The aim is to find the biaxial strain in the (0001) plane at which BaO (NiAs type) has an in-plane stress of 0.887 GPa, within 0.200 GPa. Each run is a PBE+SOC calculation in SIESTA. Calculations are limited to -1, -0.5, +0.5 and +1 %.

The first run, at -1 %, gives -1.669 GPa. The current value is too low. Since more stretching needs more tensile stress, the next run uses -0.5 %, which gives -0.820 GPa. A linear estimate from the last two runs puts the target near +0.51 %. The next run is at +0.5 %, the closest setting available, and gives 0.806 GPa. This matches the target within tolerance. Three runs in total.